To find the number of layers at which AuBr (P4_2/ncm) had a minimum direct gap of 2.929 eV, within 0.020 eV, a series of HSE06@PBE calculations was run in GPAW. Before these calculations, the structures had been relaxed using r2SCAN+D3(BJ). Only the settings 1, 2, 3 and 4 layers were available for the runs.

The first value obtained, at 4 layers, was 2.513 eV. At the outermost setting the value was too low. This left the settings on one side only, and of these 2 layers was taken next. It gave 2.636 eV. The last step had gone the right way but not far enough, so the next run was made further on, at 1 layer. It gave 2.923 eV. This met the target within the tolerance, which concluded the search.